The search looks among 10 films with (001) faces for one with an ionisation energy of 6.760 eV ± 0.200 eV. Candidates are calculated one by one with PBE in VASP 6.6.1. Earlier calculations already provide the band gap for each candidate. These values are:

\begin{tabular}{lrrr}
\hline
candidate & crystal structure & film & band gap (eV) \\
\hline
SrCaSi(001) & Pnma & 9.1 Å & 0.25 \\
SrI2(001) & Pnma & 12.8 Å & 3.30 \\
HfTiO4(001) & P2/c & 7.6 Å & 2.45 \\
Ga2O3(001) & C2/m & 11.4 Å & 0.99 \\
SiGe(001) & Pmma & 16.8 Å, H-capped & 0.84 \\
ZnO(001) & rock salt & 13.0 Å & 0.67 \\
GaInO3(001) & C2/m & 17.9 Å & 0.48 \\
YNbO4(001) & P2/c & 8.0 Å & 3.58 \\
NaMgAs(001) & P4/nmm & 7.2 Å & 1.03 \\
ScAlO3(001) & C2/m & 6.4 Å & 3.87 \\
\hline
\end{tabular}

Among films with (001) faces, a larger band gap has mostly gone with a higher ionisation energy in earlier results, and the search uses this as a guide.

1. First, GaInO3(001) is calculated. Its ionisation energy is 6.438 eV.
2. That is too low, so a crystal with a larger band gap comes next: ZnO(001), with a band gap of 0.67 eV. It gives 5.196 eV.
3. Contrary to the rule of thumb, ZnO(001) lies further from the target than the previous candidate. The band gap evidently does not decide the outcome alone, and the search goes on. Since the value is below the target, the next candidate has a larger band gap: HfTiO4(001) at 2.45 eV, giving 6.479 eV.
4. Too low. Next is YNbO4(001), whose band gap is larger at 3.58 eV. Result: 7.183 eV.
5. Linear estimate from the last two results: a band gap of about 2.90 eV. Nearest remaining candidate: SrI2(001) (3.30 eV). Result: 6.779 eV.

The search ends with SrI2(001), whose value of 6.779 eV is within tolerance.